Matching a set volume per atom within a group of crystals of four elements

The search looks among 14 crystals of four elements for one with a volume per atom of 12.04 Å³, within 0.90 Å³. Each candidate is calculated in turn with PBE in VASP 6.6.1. The mean atomic mass of each candidate is already known. It is listed below.

| candidate | structure | mean atomic mass (u) |
|---|---|---|
| ZnCd2SeS2 | Cmc2_1 | 72.2 |
| TiRuC4N4 | Cmm2 | 25.3 |
| Ag2HgSiSe4 | I-4 | 95.0 |
| Sc2GaSbAs2 | P-4m2 | 71.9 |
| Ag2GeSe4C | I222 | 77.0 |
| Al3SiNO | R3m | 23.2 |
| Sc2GaSbAs2 | I4/mmm | 71.9 |
| AgSn2SeI3 | Amm2 | 115.0 |
| Be4Cd4Te5O3 | P1 | 73.2 |
| ZnCd3Se2S2 | P1 | 78.1 |
| YTaTe2I | P4/mmm | 130.4 |
| Ta3Au2AsO13 | P6/mmm | 64.2 |
| ScInTeSe | P3m1 | 91.6 |
| Mg2BeSeO2 | P-4m2 | 28.1 |

Among crystals of four elements, a higher mean atomic mass mostly goes with a larger volume per atom, according to earlier results. The search made use of this.

The search starts with ZnCd3Se2S2. The result is 26.30 Å³. This is too high. A crystal with a lower mean atomic mass is next. This is Al3SiNO, with a mean atomic mass of 23.2 u. It gives 12.04 Å³. This crystal is the one sought. The search needed two runs in total.